We have 12 sheets that contain tungsten. We want one with a minimum direct gap of 1.892 eV, give or take 0.030 eV. Each candidate is calculated separately with rev-vdW-DF2 in VASP 6.6.1.

We start from what earlier calculations give us. That is the mean nearest-neighbour distance of every candidate, listed below.

```
candidate                    form  mean nearest-neighbour distance (Å)
W2TeSe3              single layer                               2.5743
WMoTe4                   3 layers                               2.7316
WSeS                 single layer                               2.4548
W4Se7S               single layer                               2.4990
WS3                      2 layers                               2.2229
WTeSe      turned 180°, Te over W                               2.6154
WTe2                     2 layers                               2.7350
W2Te3Se              single layer                               2.6406
W3TeSe2S3            single layer                               2.4835
W3MoSeS7             single layer                               2.4215
WMoTe2Se2            single layer                               2.6024
WS2         turned 180°, S over S                               2.4154
```

For sheets that contain tungsten, a larger mean nearest-neighbour distance mostly goes with a smaller minimum direct gap. That is what earlier results show. So it guides which candidate we pick.

The first candidate is W3MoSeS7. Its minimum direct gap comes out at 1.739 eV. We fell short. So we pick WS2, which has a smaller mean nearest-neighbour distance of 2.4154 Å. The result is 1.896 eV. This is close enough to 1.892 eV. So this crystal is the one we wanted.